Selecting from crystals that contain arsenic on the basis of minimum direct gap

Among 10 crystals that contain arsenic, we seek one with a minimum direct gap of 0.66 eV to within 0.10 eV, calculating the minimum direct gap with PBEsol in VASP 6.6.1 for one candidate at a time. Previously computed values of the mean nearest-neighbour distance are collected for all candidates in the following table.

```
candidate   structure  mean nearest-neighbour distance (Å)
GaAl3As4          R3m                               2.4575
GaAsO3            R3m                               1.8478
CsSr2AsCl2      P-6m2                               3.1719
Al3GaAs3P          Pm                               2.4132
La2AsN           P3m1                               2.5262
Lu2AsPO8        I-4m2                               1.7270
K3Li3AsP          R3m                               2.7718
K5SnAs3        P2_1/c                               3.0188
Li6BiAsO8          P2                               1.9608
Al2GaBAs4       P-42m                               2.2593
```

Previous results for crystals that contain arsenic reveal an inverse correlation: those with a larger mean nearest-neighbour distance mostly exhibit a smaller minimum direct gap. This informs the order of evaluation.

The search starts with La2AsN, yielding 1.18 eV. Since the result lies above the target, the next candidate should have a larger mean nearest-neighbour distance. The choice is K3Li3AsP (2.7718 Å), giving 1.22 eV. The calculation for K3Li3AsP runs against the rule of thumb, moving away from the target, so the mean nearest-neighbour distance cannot be the only guide. We continue with the remaining candidates. With the value too high, a larger mean nearest-neighbour distance is sought, and K5SnAs3 (3.0188 Å) is selected. It returns 0.59 eV. This crystal thus satisfies the target, and the search ends after three runs in total.